The question is at which biaxial strain in the (11-20) plane the density of Ti3Ta3Al2C4 (P-3m1) reaches 8.53 g/cm³, within 0.02 g/cm³. I answered it with calculations using PBE in VASP. Settings other than -1.6, -0.8, 0, +0.8 and +1.6 % could not be run, so only those values are covered.

I began at 0 % and got 8.33 g/cm³. So far the result is too low, and stretching a crystal usually lowers its density. That points to -1.6 %, and running it gave 8.53 g/cm³. With that, the target is met within tolerance and no further runs are needed.